This search finds the pressure for which the lattice parameter a of Cd4SnTe2S3 (I4mm) equals 4.149 Å within 0.002 Å. Calculations: PBE, the unnamed code. The search is limited to 0, 0.5, 1 and 1.5 GPa. Runs at other settings are not possible.

A first calculation at 0 GPa returns 4.193 Å. So far the result is too high. We know that pressure usually shortens the lattice parameters. This points to 0.5 GPa, which gives 4.178 Å. A straight line through the last two runs reaches the target near 1.47 GPa. The closest available setting is 1.5 GPa, which gives 4.150 Å. So 1.5 GPa is the answer, with 4.150 Å. That took three runs.